For Sr2Ti3PbO9 (P4/mmm) we seek the pressure that brings its band gap to 1.81 eV, allowing a tolerance of 0.01 eV. The calculations are run with LDA in SIESTA. All geometries were taken from earlier relaxations with r2SCAN. Runs are available at 0, 4, 8 and 16 GPa only, so the answer must be sought among these settings.

We begin at 0 GPa and obtain 1.77 eV.

With the first run made at a limit of the range and its value too low, settings on only one side are left for consideration. 4 GPa is selected next. The result is 1.81 eV.

This is within the tolerance, so the search stops here.